**Searching crystals that contain magnesium for a set bulk modulus**

Among 13 crystals that contain magnesium, the aim was a bulk modulus of 95.64 GPa to within 2.00 GPa. Each candidate was calculated in turn with MACE-MPA-0 in MACE.

Values of formation energy for all candidates were already available from earlier calculations:

| candidate | formation energy (eV/atom) |
|---|---|
| Mg3Zn3Cd2O8 (P3m1) | -1.8833 |
| Mg2Zn3CdS6 (P31m) | -0.9730 |
| MgAg2SiS4 (P1) | -0.6328 |
| Mg2ZnCu3 (R-3m) | -0.1764 |
| CaMgTi2P4 (P4/mmm) | -0.7289 |
| CaMg4Zr (P-6m2) | 0.0384 |
| MgZnCd4O6 (P3m1) | -1.4457 |
| MgCu2SiSe3S (Cm) | -0.5787 |
| MgZn2CdSe4 (Cm) | -0.8206 |
| MgOsO3 (R-3c) | -1.6020 |
| Mg3CdO4 (Cm) | -2.3082 |
| Mg2Zn2CdS5 (R3m) | -1.0010 |
| Mg7Ta (Fm-3m) | 0.2045 |

Earlier results for crystals that contain magnesium showed that those with a higher formation energy mostly had a lower bulk modulus, and this guided the choice.

The bulk modulus of Mg7Ta, the first candidate, was 51.18 GPa. The result was below the target, so CaMgTi2P4 came next, at a lower formation energy of -0.7289 eV/atom. It gave 82.28 GPa. The linear estimate pointed to a formation energy of about -1.1299 eV/atom. Among the remaining candidates, Mg2Zn2CdS5 was nearest with -1.0010 eV/atom, and it gave 58.90 GPa. For Mg2Zn2CdS5, the value went the wrong way, which showed that the formation energy was not the only factor. We carried on. Since the result was too low, we chose MgOsO3, with a lower formation energy of -1.6020 eV/atom. It gave 178.60 GPa. To bring the value down, we picked MgZnCd4O6, with a higher formation energy of -1.4457 eV/atom, and obtained 95.95 GPa. This was the crystal being looked for, and the search ended there.